In this example we have 15 crystals that contain tungsten and want to find one whose formation energy is -1.5228 eV/atom, within 0.0800 eV/atom. The formation energy is calculated for one candidate at a time, using PBEsol in VASP.

The table below lists the mean nearest-neighbour distance of all candidates, taken from calculations done earlier.

```
candidate,structure,mean nearest-neighbour distance (Å)
WTeO6,P4mm,1.8708
V2W2CN3,Pmm2,2.1071
TiAg2WO6,R3,1.9627
HfNb2WO8,Pmmm,2.0133
MgZn3W4N8,C2/m,2.1278
NbWMo5,Fmm2,2.7096
WAs,I4_1md,2.5457
W2GeC,R-3m,2.2706
AlW3,Fm-3m,2.7129
WSi2,P6_222,2.5626
WMoC,R3m,2.1093
HfTaWC3,I4mm,2.2111
Ta2WSi6,C222,2.5465
Ta2PtW,Ama2,2.6055
AlWMo,I4mm,2.6734
```

To choose among the candidates, we rely on earlier results for crystals that contain tungsten. In those, a larger mean nearest-neighbour distance has mostly been accompanied by a higher formation energy.

To get started, we calculate W2GeC and obtain 0.1179 eV/atom. This is too high, so we next try a crystal with a smaller mean nearest-neighbour distance: WTeO6, whose mean nearest-neighbour distance is 1.8708 Å. It gives -1.5119 eV/atom. So this is the crystal we were looking for, with a result close enough to -1.5228 eV/atom. The search took two runs.